ZnSe (zinc blende): matching a target minimum direct gap through the thickness of a film with (110) faces

In this example we wanted to know at which thickness of a film with (110) faces the minimum direct gap of ZnSe (zinc blende) reached 1.718 eV, within 0.010 eV. We answered this with PBE calculations in VASP. We could only run calculations at 6.1, 8.1, 10.1 and 12.2 Å, so we limited the search to these settings.

As a starting point we chose 12.2 Å. The result was 1.639 eV.

We had started at one end of the range, and the result there was already too low. Because no setting lay further out on that side, the search could only continue in the other direction. The next run used 10.1 Å and returned 1.712 eV. The run at 10.1 Å gave 1.712 eV, which met the target. In total we made two runs.